For Al2GaInSb4 (Pm), we look for the strain along [001] under uniaxial stress that gives a mean nearest-neighbour distance of 2.669 Å within 0.001 Å, using PBEsol calculations in VASP. Runs are possible only at -1.5, -1, -0.5 and 0 %, and the search therefore stays within this set.

At −1 %, the first calculation yields 2.672 Å.

The current value is too high. Since stretching a crystal usually moves its atoms apart, the search moves to −1.5 %, which gives 2.669 Å. The value falls within the tolerance. We stop the search.